### Finding a crystal with a given electron affinity among films that contain zinc

Among 14 films that contain zinc, we look for one whose electron affinity equals 4.02 eV to within 0.06 eV. The electron affinity is calculated with PBEsol in VASP, one candidate after another.

Each candidate's band gap is already available from earlier calculations, and the table below sets these values out.

| candidate | crystal structure | film | band gap (eV) |
|---|---|---|---|
| HfZn2SnO6(010) | P2_1/c | 8.0 Å | 2.0 |
| ZnSiCS(11-20) | R3m | 8.2 Å | 0.8 |
| ZnSe(110) | zinc blende | 4.0 Å | 2.4 |
| Zn2CdSeS2(11-20) | P3m1 | 5.9 Å | 2.0 |
| ZnIn2Se4(101) | I-42m | 15.3 Å | 0.9 |
| MgZn2CdTe4(010) | Cm | 8.8 Å | 1.8 |
| Zn3Se2O(10-10) | – | 10 Å, O at the surface | 1.0 |
| Mg3ZnS4(11-20) | R-3m | 7.3 Å | 1.7 |
| Zn2CdHgS4(11-20) | P3m1 | 5.9 Å | 2.0 |
| ZnCdO2(11-20) | R3m | 8.4 Å | 0.8 |
| ZnPbS2(010) | Cm | 3.7 Å | 2.5 |
| ZnIn4P4S(11-20) | R3m | 8.2 Å | 1.3 |
| CaZn2Sb2(10-11) | P-3m1 | 10.2 Å | 0.3 |
| ZnAlSbTe(11-20) | R3m | 8.7 Å | 1.2 |

Our choice is guided by earlier results for films that contain zinc, in which a larger band gap mostly went along with a smaller electron affinity.

Beginning with Zn2CdSeS2(11-20), we find an electron affinity of 3.86 eV.

Since the value is too low, the search turns to a smaller band gap, choosing Mg3ZnS4(11-20) (1.7 eV). It gives 3.62 eV.

The result for Mg3ZnS4(11-20) moved away from the target, against the rule of thumb, so the band gap is evidently not all that counts. We nevertheless continue the search. As the last result is too low, we pick ZnIn4P4S(11-20), whose band gap of 1.3 eV is smaller, and find 4.00 eV.

The result lies close enough to the target of 4.02 eV, and this crystal is therefore the one sought.